Strain along [010] under uniaxial stress required for a target volume per atom in AlIn2AsP2 (Cm)

Calculations with LDA in SIESTA are used to find the strain along [010] under uniaxial stress at which AlIn2AsP2 (Cm) has a volume per atom of 23.95 Å³, within 0.02 Å³. Runs are possible only at the following settings: -2, -1, 0, +1 and +2 %.

At 0 %, a value of 24.12 Å³ is obtained in the first run. The value obtained so far is too high. Since stretching a crystal usually gives it more volume, -2 % was run next, and 23.90 Å³ was obtained. Since the target falls between the values at -2 % and 0 %, the next run is made at -1 %, between them. It gives 24.01 Å³. Between the adjacent settings -2 % and -1 % the result passes 23.95 Å³, but neither run is within the tolerance. The search therefore ends with no setting found. 23.90 Å³, for -2 %, is the closest value, and a straight line between the two results reaches 23.95 Å³ at about -1.5 %.